Dependence of the maximum atomic spin moment of Cr2WMoN4 (Pmm2) on the biaxial strain in the (001) plane and choice of a working point

For Cr2WMoN4 (Pmm2), the biaxial strain in the (001) plane is to be found at which the maximum atomic spin moment comes to 2.366 μB ± 0.010 μB. Each setting is calculated with r2SCAN in VASP. The geometries come from a prior relaxation with PBEsol, a method other than the one used for the properties. Calculations are available only at the following settings: -1.5, -0.75, 0, +0.75 and +1.5 %.

The first run, at 0 %, gives 2.247 μB. The result falls short of the target. With only one run the direction is unclear, so -0.75 % is tried as a second point and gives 2.190 μB.

The last two runs, joined by a straight line, point to roughly +1.57 %. The closest setting that can be used is +1.5 %, and it yields 2.365 μB. This value satisfies the tolerance, so the protocol stops at this point.